This search looks for the biaxial strain in the (10-10) plane that brings the volume per atom of In4AsP3 (R-3m) to 19.457 Å³. A deviation of up to 0.020 Å³ is accepted. All runs use GFN1-xTB in tblite 0.8.0. Runs were possible only at the settings -2.4, -1.6, -0.8 and 0 %.

We begin at 0 %. The result is 19.837 Å³. The value obtained so far is too high. Since stretching a crystal usually gives it more volume, the search moves to −0.8 %. This run gives 19.712 Å³.

A linear estimate from the last two points puts the target near −2.43 %. We run at −2.4 %, the closest setting available. The result is 19.454 Å³. The result is within the tolerance. No further runs are needed.

For reference, every run from this screening is given below. The rows follow the order of execution.

| strain (%) | volume per atom (Å³) |
|---|---|
| 0 | 19.837 |
| −0.8 | 19.712 |
| −2.4 | 19.454 |